For MnZnCdS3 (Imm2) we are looking for the biaxial strain in the (001) plane that gives a volume per atom of 21.549 Å³, with a tolerance of 0.020 Å³. The calculations use PBEsol in SIESTA. Keep in mind that runs are possible only at -1.5, -0.75, 0, +0.75 and +1.5 %, and at no other setting.

At 0 %, our first calculation comes out at 21.371 Å³. The value so far is too low. We know that stretching a crystal usually gives it more volume, so the next setting should be on the side this points to. That is +0.75 %, and it gives 21.469 Å³. If we draw a straight line through the last two points, it hits the target near +1.36 %. So we run at +1.5 %, the closest available setting, and get 21.558 Å³. This is close enough to 21.549 Å³, and we can stop after three runs.